**Searching crystals that contain indium for a crystal with the maximum zone-centre phonon frequency without LO shift I need**

Out of 14 crystals that contain indium, which one has a maximum zone-centre phonon frequency without LO shift of 428.4 cm⁻¹ within 20.0 cm⁻¹? Candidates are calculated one at a time with PBEsol in VASP 6.6.1 to answer this.

From earlier calculations, the mean nearest-neighbour distance of each candidate is already known:

| candidate | structure | mean nearest-neighbour distance (Å) |
|---|---|---|
| Y3InN | Pm-3m | 2.577 |
| InAgAu2 | P3m1 | 2.874 |
| In3AgP2Te2 | P-4m2 | 2.628 |
| In2Au | CdI2 type | 2.817 |
| GaInTe2 | R-3m | 2.969 |
| InBAsP | Pmn2_1 | 2.125 |
| Zn3In | Cu3Au type | 2.880 |
| ScInN2 | C2/m | 2.261 |
| Al2GaInN4 | I-42m | 1.944 |
| AlIn2Sb3 | I-4m2 | 2.751 |
| AlIn4Sb5 | Imm2 | 2.761 |
| In3BP4 | P-43m | 2.229 |
| LiInPt2 | P4/mmm | 2.754 |
| InBPN | Pmc2_1 | 1.842 |

For crystals that contain indium, earlier results show that the maximum zone-centre phonon frequency without LO shift is mostly lower where the mean nearest-neighbour distance is larger, so the search follows that trend.

InBPN was calculated first and gives a maximum zone-centre phonon frequency without LO shift of 894.1 cm⁻¹. Being too high, this calls for a candidate with a mean nearest-neighbour distance that is larger. Y3InN, at 2.577 Å, gives 419.3 cm⁻¹. That matches the target of 428.4 cm⁻¹, and the search ends after two runs.